PET-MAD-S 1.6 calculations in UPET are used to find the biaxial strain in the (0001) plane at which ScGaAu (P6_3mc) has an in-plane stress of -1.5 GPa, to within 0.3 GPa. The available settings are -1.6, -0.8, +0.8 and +1.6 %, and no runs can be made at other values.

Starting at +1.6 %, the result is 2.9 GPa. The value so far is too high. Since more stretching needs more tensile stress, the next setting is +0.8 %, which gives 1.4 GPa. Drawing a straight line through the last two results gives about -0.75 %. -0.8 % is the nearest setting and yields -1.6 GPa. This meets the target within the tolerance, and no further runs are needed.

The table gives every run in the order it was carried out.

```
strain (%),in-plane stress (GPa)
1.6,2.9
0.8,1.4
-0.8,-1.6
```